Searching among crystals of four elements for a chosen mean nearest-neighbour distance

We look for a crystal with a mean nearest-neighbour distance of 2.410 Å, within 0.040 Å, among 12 crystals of four elements. Each candidate is calculated separately with LDA, using CP2K.

The table below gives the known mean atomic mass of every candidate.

| candidate | mean atomic mass (u) |
|---|---|
| ScAlGaN3 (Imm2) | 30.6 |
| YAlIn2N4 (P1) | 50.2 |
| CdSnSeS (R3m) | 85.5 |
| Mg3Cd3Se2S4 (P3m1) | 58.0 |
| MnBi2Te2S2 (R3m) | 113.2 |
| ScGe2SbTe5 (P3m1) | 105.6 |
| SnBiSbTe4 (R3m) | 137.1 |
| InGe2BiTe5 (P3m1) | 123.0 |
| MgIn4CuS8 (F-43m) | 57.4 |
| Al3InAsP3 (R3m) | 45.5 |
| Zn2CdSnO4 (P3m1) | 53.2 |
| InGeSbTe4 (R3m) | 117.1 |

Among crystals of four elements, a higher mean atomic mass has mostly gone together with a larger mean nearest-neighbour distance in earlier results, and the search uses this as a guide.

The search starts with ScGe2SbTe5. Its calculated mean nearest-neighbour distance is 2.887 Å. To bring the value down toward the target, we move to a lower mean atomic mass with Mg3Cd3Se2S4, whose mean atomic mass is 58.0 u. Its result is 2.496 Å. A straight line through the last two results puts the target at a mean atomic mass of about 47.5 u. Of the candidates left, Al3InAsP3 (45.5 u) comes nearest, and it gave 2.381 Å. The result falls within the tolerance, so this crystal is the one sought, found after three runs.